At what biaxial strain in the (100) plane does the volume per atom of ZrNb7 (P2/m) reach 18.60 Å³, within 0.02 Å³? To be settled by SevenNet-0 calculations in SevenNet. Only -2.25, -1.5, -0.75 and 0 % can be run, and nothing else is available.

The first calculation, at -0.75 %, comes out at 18.72 Å³. The result is too high, and stretching a crystal usually gives it more volume. Moved to -2.25 % accordingly, which gives 18.49 Å³. Drawing a straight line through the last two points puts the target near -1.53 %. The closest setting on offer is -1.5 %. Result: 18.61 Å³. This is close enough to 18.60 Å³, so the search ends here, after three runs.

Each of the runs above appears in the following table, in chronological order.

```
strain (%)  volume per atom (Å³)
-0.75                      18.72
-2.25                      18.49
-1.5                       18.61
```